Adjustment of the mean nearest-neighbour distance of GaInN2 (P-4m2) by variation of biaxial strain in the (001) plane

The target is a mean nearest-neighbour distance of 2.033 Å ± 0.001 Å for GaInN2 (P-4m2). The biaxial strain in the (001) plane is varied, and each setting is evaluated with PBE in VASP 6.6.1. Calculations are available only at -3, -2, -1 and 0 %.

The first setting tested was 0 %, giving 2.040 Å. Because stretching a crystal usually moves its atoms apart, a result that is too high indicates on which side the next setting lies. -2 % was therefore run, giving 2.027 Å. From a straight line through the last two points, the target is expected at approximately -1.1 %, so the nearest available setting, -1 %, was used next, giving 2.033 Å. This lies within the tolerance, and the search was completed.